Finding the thickness of a film with (110) faces that gives CoSi (CsCl type) a chosen net spin moment per atom

For CoSi (CsCl type) we are looking for the thickness of a film with (110) faces that gives a net spin moment per atom of 0.243 μB, with a tolerance of 0.007 μB. The calculations use PBEsol in VASP. Before any of this, the structures had already been relaxed with PBE. The settings we can run are 5.9, 9.8, 13.8 and 17.7 Å, and those are the only ones available to us.

We begin at 13.8 Å, which gives 0.223 μB. The result is too low, and we need a second point to know which way to move. At 5.9 Å we get 0.005 μB. Wrong direction. We turn around and try 17.7 Å, which gives 0.241 μB. This is close enough to 0.243 μB, and we can stop after three runs.

Here are all the runs described above, in the order they were made.

| thickness (Å) | net moment per atom (μB) |
|---|---|
| 13.8 | 0.223 |
| 5.9 | 0.005 |
| 17.7 | 0.241 |